Target: a band gap of 3.3 eV, with a tolerance of 0.2 eV, from a pool of 15 crystals of space group Imm2. We calculate candidates one by one with PBE0@PBE in GPAW. We used structures already relaxed with PBE and did not relax them again. The mean atomic mass of each candidate is already known and listed here.

| candidate | mean atomic mass (u) |
|---|---|
| Si2PbC3 | 50 |
| SiGeC14 | 17 |
| Al2GaAs2P | 51 |
| Zn2CdSe3 | 80 |
| LuAlGaN3 | 52 |
| Al5SbP4 | 38 |
| Al3Ga2As5 | 60 |
| K2TaNbO6 | 45 |
| MgZnPbS3 | 66 |
| MgZnCdO3 | 42 |
| Cd4HgTe5 | 129 |
| Ga5SbP4 | 59 |
| LaYAl2O6 | 38 |
| SrHfAl2O6 | 42 |
| AlGa2P3 | 43 |

For crystals of space group Imm2, earlier results point to a pattern: when the mean atomic mass is higher, the band gap is mostly smaller. We choose candidates with that in mind.

The first candidate is AlGa2P3, and its band gap comes out as 3.0 eV. Too low, which points to a lower mean atomic mass. Al5SbP4, at 38 u, gives 1.9 eV. Al5SbP4 broke the pattern and moved away from the target. Mean atomic mass is only a guide, and we continue the search. Since that is too low, we choose SiGeC14, with a lower mean atomic mass of 17 u, and obtain 3.2 eV. This is the crystal we were after, found after three runs.